# Finding the biaxial strain in the (0001) plane that gives YSc2In2N5 (R3m) its target density

We want the biaxial strain in the (0001) plane at which the density of YSc2In2N5 (R3m) comes to 6.27 g/cm³, give or take 0.03 g/cm³, and we are finding it with PET-MAD-S 1.6 in UPET. We can carry out the calculations at -3, -1.5, 0, +1.5 and +3 %, and at no other settings.

We started at 0 % and got 6.39 g/cm³. Our current value is too high, and stretching a crystal usually lowers its density. That tells us which side to search, so the next setting was +3 %, giving 6.11 g/cm³. Following a straight line through the last two runs, the target should be near +1.3 %. At +1.5 %, the nearest setting available, we get 6.25 g/cm³. This is close enough to the target of 6.27 g/cm³, and we stop after three runs.